The biaxial strain in the (11-20) plane is sought at which BaCd2P2 (P-3m1) has a density of 5.57 g/cm³ within 0.02 g/cm³. Each run is a PET-OMAD-S calculation in UPET. Calculations are available only at -3, -1.5, 0, +1.5 and +3 %.

At -1.5 %, the first result is 5.81 g/cm³. Because stretching a crystal usually lowers its density, a value that is too high calls for a move to +1.5 %. That setting gives 5.57 g/cm³. The target 5.57 g/cm³ is met within the tolerance, which ends the search after two runs.